For B2PN (R3m), we look for the biaxial strain in the (0001) plane at which the band gap equals 2.05 eV within a tolerance of 0.03 eV. The answer is found by running B3LYP calculations in VASP at several settings. Structural relaxation was done in a separate, earlier step with PBE, and the values here were computed on the resulting structures. Runs can be carried out at -2, -1, 0, +1 and +2 % and at no other settings.

The first run, at 0 %, gives 1.92 eV. Being too low, this first value calls for a second run to find the direction. At -1 % the result is 1.74 eV. According to a linear estimate based on the last two runs, the target is reached at about +0.7 %. The nearest available setting is +1 %, where the result is 2.07 eV. As this lies within the tolerance of the target, the search ended at this point.